This search sought the pressure giving NaLaZr2O6 (P4/mmm) a density of 5.593 g/cm³, within 0.020 g/cm³. All runs used r2SCAN with the unnamed plane-wave code. Runs were possible only at 0, 4, 8, 12 and 16 GPa.

The search started at 8 GPa, which gave 5.482 g/cm³. The value so far was too low. Since pressure raises the density, the next run used 16 GPa, which gave 5.688 g/cm³.

A straight line through the two latest runs gave about 12.3 GPa for the target, so the next run was at 12 GPa, the closest available. It gave 5.588 g/cm³. This was within the tolerance, and the search for 5.593 g/cm³ ended after three runs.